# Adjusting biaxial strain in the (0001) plane to reach a set volume per atom for ZnS (P3m1)

At which biaxial strain in the (0001) plane does the volume per atom of ZnS (P3m1) come to 19.64 Å³, within 0.04 Å³? This is determined by calculations with Stillinger-Weber in LAMMPS. The available settings are limited to -3.6, -2.4, -1.2 and 0 %, and no runs are possible in between.

At -3.6 %, the first calculation yields 19.24 Å³.

The result so far is too low, and stretching a crystal usually gives it more volume. On that basis the search continues with -1.2 %, which returns 19.56 Å³.

The change was in the right direction but too small, so 0 % is run next and gives 19.75 Å³.

The target of 19.64 Å³ lies between the results for -1.2 % and 0 %, which are neighbouring settings, but neither result falls within tolerance. The closest is -1.2 %, at 19.56 Å³. Linear interpolation between the two reaches the target at about -0.7 %. The search ends without a matching setting.